The search covered 11 crystals that contain arsenic, and the aim was a transverse speed of sound of 1.402 km/s, within 0.080 km/s. The transverse speed of sound was obtained for each candidate in turn with PET-OMAD-S in UPET 0.3.1.

Values of the mean nearest-neighbour distance, known for each candidate from earlier work, are given in the table below.

```
candidate            mean nearest-neighbour distance (Å)
CoAsS (P2_13)                                      2.266
Mg4Ag4Sb3As (P-43m)                                2.753
Al2Ga2SbAs3 (Pmm2)                                 2.483
Mo2BAs (P-6m2)                                     2.339
Cu2As (P4/nmm)                                     2.449
Al3Ga3As5N (P31m)                                  2.223
B5Sb4As (R3m)                                      2.198
AlGa2In2As3P2 (Cm)                                 2.436
CuAsS2 (P3m1)                                      2.300
Al2AsP (P3m1)                                      2.395
Al6SbAsP4 (C222)                                   2.410
```

In choosing among the candidates, use was made of earlier results for crystals that contain arsenic: those with a larger mean nearest-neighbour distance had mostly shown a lower transverse speed of sound. A first calculation, for AlGa2In2As3P2, gave a transverse speed of sound of 2.607 km/s. The result exceeded the target, and a candidate with a larger mean nearest-neighbour distance was chosen, Mg4Ag4Sb3As at 2.753 Å. This gave 1.366 km/s. It was thus the crystal that had been looked for, with a result matching the target of 1.402 km/s.